## Share of Se replaced by Te needed to reach a target band gap in Zn2Cd3Se2S3 (Cm)

We look for the share of Se replaced by Te at which the band gap of Zn2Cd3Se2S3 (Cm) equals 1.301 eV, allowing a tolerance of 0.020 eV. The answer comes from calculations with PBE in SIESTA. Before these calculations, the structures had been relaxed with another method, PBEsol. The runs were limited to 0, 25, 50, 75 and 100 %, and any answer has to be chosen from among these settings.

We begin at 75 %, where the calculation gives 1.044 eV. This is too low, and with only one run it is not yet clear which way to go. A second run is therefore made at 100 %, giving 0.849 eV.

From the last two runs, a linear estimate places the target at roughly 42 %. The next run is at 50 %, the closest available setting, and yields 1.079 eV. The last two results, joined by a straight line, reach the target at about 2 %. Taking the nearest available setting, 0 %, gives 1.303 eV. This meets the target within the tolerance, and the search stops after four runs.